## Finding the biaxial strain in the (0001) plane that gives MnCdO2 (R-3m) a chosen density

The aim is to find the biaxial strain in the (0001) plane at which MnCdO2 (R-3m) has a density of 6.515 g/cm³, within 0.020 g/cm³. Each run is a PBE calculation in VASP. The search is limited to the settings -2.4, -1.2, 0, +1.2 and +2.4 %, since runs are possible there and nowhere else.

Starting at +1.2 %, the calculation gives 6.605 g/cm³.

The current result is too high, and stretching a crystal usually lowers its density. The search therefore continues with +2.4 %, which gives 6.529 g/cm³. This is within the tolerance, and the search ends after two runs.